**Searching crystals of space group I-4m2 that contain selenium for a crystal with the Young's modulus I need**

The aim is to find, among 9 crystals of space group I-4m2 that contain selenium, a crystal whose Young's modulus is 113.8 GPa to within 2.0 GPa. Each candidate is calculated in turn with LDA using CP2K.

The candidates and their formation energies, as obtained in earlier calculations, are as follows:

| candidate | formation energy (eV/atom) |
|---|---|
| In2CuBiSe2 | -0.2041 |
| Hg5Se2S3 | -0.2421 |
| ScBSe3 | -0.7180 |
| Mg3SeS2 | -1.3430 |
| Zn5TeSe2S2 | -0.7059 |
| Cd5Se2S3 | -0.6089 |
| In2CuAsSe2 | -0.3379 |
| Hg5TeSe4 | -0.1822 |
| Cd3SeS2 | -0.6178 |

Since earlier results for crystals of space group I-4m2 that contain selenium show that a higher formation energy mostly comes with a lower Young's modulus, that relation is used to decide which candidate to try.

1. In2CuBiSe2 was calculated first and gives a Young's modulus of 47.1 GPa.
2. That is too low, so the next candidate should have a formation energy that is lower: ScBSe3, with -0.7180 eV/atom. It gives 115.2 GPa.

This is the crystal we were looking for, so the search stops here.